Searching crystals that contain phosphorus for a target effective hole mass

This part of the data set looks for a crystal among 10 crystals that contain phosphorus whose effective hole mass is 0.185 mₑ, to within 0.008 mₑ. Candidates are calculated one after the other with r2SCAN+D3(BJ)-ATM in the unnamed code. For each candidate, the minimum direct gap is already available from earlier calculations and is collected in the table that follows.

```
candidate         minimum direct gap (eV)
ZnAlPS (R3m)                          2.6
CaCdSn2P4 (I-4)                       1.2
In4SbP3 (P-43m)                       0.4
GaIn4P5 (R3m)                         0.9
GaAlP2 (P3m1)                         2.1
AlGa2As2P (P3m1)                      1.5
AsPO4 (Cmcm)                          1.7
Al3AsP2 (P3m1)                        2.9
Al7AsP6 (Cm)                          2.1
AlIn3P4 (P-43m)                       1.8
```

In earlier results for crystals that contain phosphorus, a larger effective hole mass mostly appears together with a larger minimum direct gap, and the search used this relation to decide which candidates to calculate.

A first calculation, for In4SbP3, returns 0.101 mₑ. Being below the target, this calls for a larger minimum direct gap. The next candidate is therefore GaIn4P5, whose minimum direct gap of 0.9 eV leads to 0.185 mₑ. This crystal is therefore the one the search was looking for, found after two runs.